**Finding the number of layers at which PtS2 (CdI2 type) reaches a given ionisation energy**

Which number of layers gives PtS2 (CdI2 type) an ionisation energy of 5.540 eV, to within 0.040 eV? Calculations with PBE+D3(BJ) in GPAW are used to find out. Consider only 1, 2, 3 and 5 layers, since runs at any other setting are not possible here.

A first calculation at 5 layers gives 5.237 eV.
The first value is too low, and it was obtained at an end of the range. Only one direction is left. Setting 2 layers gives 5.517 eV.
Since this agrees with the target 5.540 eV within the tolerance, the search stops here.